Which of these 9 crystals that contain zirconium has a transverse speed of sound of 3.28 km/s, within 0.07 km/s? We calculate the transverse speed of sound one candidate at a time with PET-OMat-S in UPET 0.3.1.

Each candidate's mean atomic mass is known in advance, and the list is below.

\begin{tabular}{lrr}
\hline
candidate & structure & mean atomic mass (u) \\
\hline
ZrCu2Si2 & I4/mmm & 54.9 \\
ZrNiGe & P6\_3mc & 74.2 \\
Zr2Ti3N5 & Immm & 39.6 \\
Zr2HfTiSi4Ge4 & C2 & 67.6 \\
ZrNiGe2 & P4/nmm & 73.8 \\
Zr2HfVN4 & C2/m & 58.5 \\
Zr2Nb2MoC5 & R-3m & 52.4 \\
ZrHf2V & Imm2 & 124.8 \\
ZrV2C & Cmcm & 51.3 \\
\hline
\end{tabular}

We lean on earlier results for crystals that contain zirconium, in which a higher mean atomic mass mostly goes together with a lower transverse speed of sound.

The search opens with ZrV2C. Its transverse speed of sound is 4.04 km/s.

The result is above the target, so the next pick has a higher mean atomic mass. That is Zr2HfTiSi4Ge4, with 67.6 u, and it gives 3.51 km/s.

A linear estimate from the last two results points to a mean atomic mass near 74.7 u. The nearest remaining candidate is ZrNiGe (74.2 u), which gives 3.26 km/s.

With 3.26 km/s, ZrNiGe meets the target, and the search ends after three runs.